## A search among crystals of space group Cm for a target mean nearest-neighbour distance

Among 14 crystals of space group Cm, one with a mean nearest-neighbour distance of 2.4271 Å within 0.0300 Å is sought. Candidates are calculated one after the other with MACE-MPA-0 using MACE 0.3.16. Values of the mean atomic mass, available beforehand for every candidate, are collected in the table below.

```
candidate,mean atomic mass (u)
MgZn2CdO4,41
Si18GeSn,35
ZrW3Si5,87
MgTiO3,24
Al8Si3C3,24
MnZnCd2S4,59
Ga4SbAs2P,73
YAl3N4,28
MgZn5S6,45
HfSnSe2S2,87
MgZn4O5,37
Mg2Zn5CdO8,38
Co5Pd3Si8,52
ScAl3N4,23
```

The choice of candidates draws on earlier results for crystals of space group Cm, which indicate that a higher mean atomic mass mostly goes together with a larger mean nearest-neighbour distance.

As the first candidate, MgZn4O5 is calculated, yielding a mean nearest-neighbour distance of 1.9963 Å.

The result is below the target, which points to a crystal with a higher mean atomic mass. For Ga4SbAs2P, with a mean atomic mass of 73 u, the value obtained is 2.4525 Å.

As this value is within the tolerance of the target, the search is concluded, and this crystal is the one sought.